Task: find the biaxial strain in the (001) plane that gives ZrMoN2 (C2/m) a volume per atom of 10.77 Å³, within 0.02 Å³. The answer comes from PBEsol calculations done in VASP 6.6.1. The search is limited to the settings -1.6, -0.8, 0, +0.8 and +1.6 %, since runs are possible there and nowhere else.

At 0 %, the first value is 11.00 Å³. The current result is too high, and stretching a crystal usually gives it more volume. The search therefore continues with −1.6 %, which gives 10.76 Å³.

That lies within the tolerance around the target of 10.77 Å³. The search stops here. Interpolated between the runs, 10.77 Å³ itself lies at about −1.533 %.